### Search among crystals that contain tungsten for a crystal with a specified mean nearest-neighbour distance

We searched 11 crystals that contain tungsten for a crystal whose mean nearest-neighbour distance equals 2.776 Å to within 0.010 Å, calculating one candidate at a time with GFN1-xTB in tblite 0.8.0. The table below lists the mean atomic mass, known in advance for each candidate.

```
candidate       mean atomic mass (u)
W3MoSe5S3 (Cm)                    95
NbW3SeS7 (Cm)                     79
TaW7 (Cmmm)                      183
NbWMoS6 (Cm)                      63
WMoSeS3 (P3m1)                    76
ZrW3Se8 (Pmm2)                   106
W4TeS7 (P3m1)                     91
WMo3Se8 (Pmm2)                    92
Rh7W (Fm-3m)                     113
W2Mo2SeS7 (Pm)                    72
TiW6 (Fmmm)                      164
```

Earlier results for crystals that contain tungsten had shown a tendency for those with a higher mean atomic mass to have a larger mean nearest-neighbour distance as well, and the search made use of this.

The first candidate was Rh7W, for which the mean nearest-neighbour distance came out as 2.732 Å. Since the value fell short of the target, the next candidate had a higher mean atomic mass. This was TiW6 (164 u), which gave 2.750 Å. As the last result was too low, the search moved to a higher mean atomic mass and took TaW7 (183 u), giving 2.778 Å. This matched the target of 2.776 Å within the tolerance, so this crystal was the one being looked for.